The task is to find, among 12 films with (100) faces that contain silicon, one with a work function of 4.1 eV, give or take 0.1 eV. Each candidate is calculated in turn with LDA in VASP. The following table shows the mean nearest-neighbour distance of each candidate. These values come from earlier calculations.

| candidate | crystal structure | film | mean nearest-neighbour distance (Å) |
|---|---|---|---|
| PtIrSi2(100) | Pmn2_1 | 7.1 Å | 2.3387 |
| NiPtSi2(100) | Pmn2_1 | 6.9 Å | 2.2873 |
| NiSi(100) | Pnma | 5.0 Å | 2.2430 |
| NiPt2IrSi4(100) | – | 7 Å, Ni at the surface | 2.2905 |
| ZrPtSi2(100) | Pmn2_1 | 6.1 Å | 2.5266 |
| SrSi(100) | Cmcm | 4.7 Å | 2.7015 |
| PdPtSi2(100) | Pmn2_1 | 5.3 Å | 2.3695 |
| TiTaSi4(100) | Pmma | 5.3 Å | 2.4639 |
| SiPbO4(100) | Pmn2_1 | 9.0 Å | 1.8136 |
| Hf2Si(100) | I4/mcm | 9.7 Å | 2.6620 |
| Ti2Ni2SiGe(100) | Pmn2_1 | 7.3 Å | 2.3396 |
| Ru5Si3(100) | Pbam | 7.8 Å | 2.3928 |

The choice of candidates draws on a trend seen in films with (100) faces that contain silicon. There, a larger mean nearest-neighbour distance mostly goes with a smaller work function.

The search opens with PdPtSi2(100). Its work function is 5.0 eV. This is above the target. A candidate with a larger mean nearest-neighbour distance should help, and ZrPtSi2(100) has one, at 2.5266 Å. Its result is 4.5 eV. By a linear estimate, the target sits at a mean nearest-neighbour distance of about 2.6523 Å. The best match left is Hf2Si(100), whose mean nearest-neighbour distance is 2.6620 Å. The calculation gives 3.3 eV. Here the search comes to an end. The results and the guiding rule suggest that the mean nearest-neighbour distance of the wanted crystal lies between 2.5266 Å and 2.6620 Å. Every untried candidate lies outside that range. The best result, 4.5 eV, belonged to ZrPtSi2(100). That closes the search after three runs.